At which strain along [111] under uniaxial stress does the volume per atom of GaAs (zinc blende) come to 23.49 Å³, within 0.02 Å³? This was answered with MACE-MPA-0 calculations in MACE. Runs were possible only at -1, 0, +1 and +2 %.

Run 1 was made at 0 % and gave 23.63 Å³.

The value so far was too high. Since stretching a crystal usually gives it more volume, the next run used -1 %, which gave 23.50 Å³.

The result fell inside the tolerance, so no further runs were made. The search took two runs.